The hunt for a set effective electron mass among crystals that contain tin

The search here runs through 9 crystals that contain tin, looking for an effective electron mass of 0.10 mₑ within 0.01 mₑ. Each candidate is calculated in turn with SCAN, using VASP. As a starting point, here is the minimum direct gap of each candidate from earlier calculations.

| candidate | minimum direct gap (eV) |
|---|---|
| Sn3N4 (P6_3/m) | 0.431 |
| HfSnO3 (P4mm) | 2.439 |
| HfSi2SnO8 (Cmmm) | 3.620 |
| Si13Sn (R3) | 1.658 |
| KYSn2O6 (Fm-3m) | 2.421 |
| SnO2 (P4_2/nmc) | 1.728 |
| SnO2 (I4_1/amd) | 2.656 |
| Ca3SnSe4 (Pmmm) | 1.567 |
| SiGeSn2Se4S4 (C2) | 2.194 |

For crystals that contain tin, earlier calculations suggest that the effective electron mass is mostly larger when the minimum direct gap is larger. The choice of candidates follows that trend.

1. To begin, HfSi2SnO8 is calculated. Its effective electron mass is 0.41 mₑ.
2. Above the target, then. Next in line is Ca3SnSe4, chosen for its smaller minimum direct gap of 1.567 eV, and it gives 0.16 mₑ.
3. Too high, then. Next is Sn3N4, whose minimum direct gap of 0.431 eV is smaller, and it yields 0.10 mₑ.

That matches the target of 0.10 mₑ, so this crystal is the one sought.